**Search among crystals that contain magnesium for a target elastic constant C33**

The question was which of 15 crystals that contain magnesium has an elastic constant C33 of 167.2 GPa, within 7.0 GPa. We calculated the elastic constant C33 for one candidate at a time with MACE-MPA-0 in MACE 0.3.16.

Each candidate's formation energy had been calculated earlier. These values are given below.

| candidate | formation energy (eV/atom) |
|---|---|
| MgHfO3 (R-3) | −3.33 |
| YMgNO (P4/mmm) | −2.12 |
| MgSnPbS3 (P3m1) | −0.73 |
| MgZnHgS3 (P3m1) | −0.76 |
| MgSnPbTe3 (P3m1) | −0.51 |
| MgGeSe3 (R-3) | −0.47 |
| Mg3Hg5SeS7 (P3m1) | −0.61 |
| SrMgTe2 (R-3m) | −1.27 |
| Mg2GeO4 (I-42d) | −2.45 |
| Ca2Li2Mg2O5 (P-3m1) | −2.63 |
| MgTiN2 (I-42d) | −1.29 |
| Mg2PbS3 (P-3m1) | −1.08 |
| BaMg2Bi2 (P-3m1) | −0.61 |
| Mg3Hg2Se5 (I-4m2) | −0.83 |
| MgGa6Pd (P4/mmm) | −0.21 |

We used a trend from earlier results for crystals that contain magnesium: those with a higher formation energy mostly have a lower elastic constant C33.

A first calculation for YMgNO gave 394.1 GPa.

This was too high, so a crystal with a higher formation energy came next: MgGa6Pd, whose formation energy is −0.21 eV/atom. It gave 100.5 GPa.

This was too low, so a crystal with a lower formation energy came next: Mg3Hg2Se5, whose formation energy is −0.83 eV/atom. It gave 51.4 GPa.

Mg3Hg2Se5 did not follow the rule of thumb: its result lay further from the target. The formation energy was not all that mattered, so we kept going. Since the result was too low, we chose MgTiN2, with a lower formation energy (−1.29 eV/atom). Its result was 170.7 GPa.

So this was the crystal in question, found after four runs.